Calculations (PBEsol, VASP) are used to find at which pressure the density of InNi2Au2Pd2Ge (P3m1) equals 12.63 g/cm³, to within 0.02 g/cm³. The available settings are limited to 0, 1.5, 3 and 6 GPa.

Run 1, at 0 GPa: 12.40 g/cm³. Result so far: too low. It is known that pressure raises the density. Accordingly, 1.5 GPa was run next and gave 12.53 g/cm³. By a straight line through the two latest results, the target lies at about 2.7 GPa. The run at 3 GPa, nearest to it, gives 12.64 g/cm³. This meets the target of 12.63 g/cm³ within the tolerance. No further runs were made.